Question: at which biaxial strain in the (11-20) plane does the density of NaTiBrN (R3m) reach 4.26 g/cm³, within 0.01 g/cm³? The answer is obtained from PBEsol calculations in VASP. Calculations are available only at -1, 0, +1 and +2 %.

Starting at 0 %, the value obtained is 4.33 g/cm³. It is known that stretching a crystal usually lowers its density. As the value so far is too high, the search continued with +2 %. The result was 4.19 g/cm³.

A straight line through the last two results puts the target near +1.0 %. At +1 %, the nearest setting available, the value is 4.26 g/cm³. This is within the tolerance of the target, and the search ends.